Selecting from crystals of space group R-3m by mean nearest-neighbour distance

This search goes through 11 crystals of space group R-3m to find a mean nearest-neighbour distance of 2.8067 Å, within 0.0300 Å. One candidate is calculated at a time, using AM05 in VASP.

The mean atomic mass is already known for every candidate:

```
candidate   mean atomic mass (u)
Pb7Se3S4                     130
Y2Al3N5                       33
Li4GaIn2Bi                    67
AgRu                         104
HgPbS2                       118
CdHgS2                        94
Ti3Co4Pt                      72
BaCaO2                        52
NaInO2                        42
AlCuO2                        31
FeCoNi2                       58
```

For crystals of space group R-3m, earlier results show that the mean nearest-neighbour distance is mostly larger where the mean atomic mass is higher. This helps in choosing which candidate to try.

The first calculation, for CdHgS2, gives 2.7165 Å.

That is too low, so the next candidate has a higher mean atomic mass: AgRu, with 104 u. It gives 2.7056 Å.

This is against the rule of thumb: AgRu lies further from the target. Other factors besides the mean atomic mass matter. The search continues. Since the value is too low, HgPbS2 is chosen next for its higher mean atomic mass, 118 u. It gives 2.8076 Å.

That matches the target of 2.8067 Å, so this is the crystal sought. The search stops here.